For Al2Ga5InN8 (I-4m2), the biaxial strain in the (001) plane was sought at which the volume per atom equalled 11.600 Å³ to within 0.007 Å³. The runs used MACE-MPA-0+D3(BJ) in MACE. Calculations could be carried out only at -0.5, 0, +0.5 and +1 %.

Starting at 0 %, the calculated value was 11.652 Å³. The current value was too high, and stretching a crystal usually gives it more volume. Accordingly, -0.5 % was chosen as the next setting. Its run gave 11.602 Å³. This value was accepted as within the tolerance, which ended the search.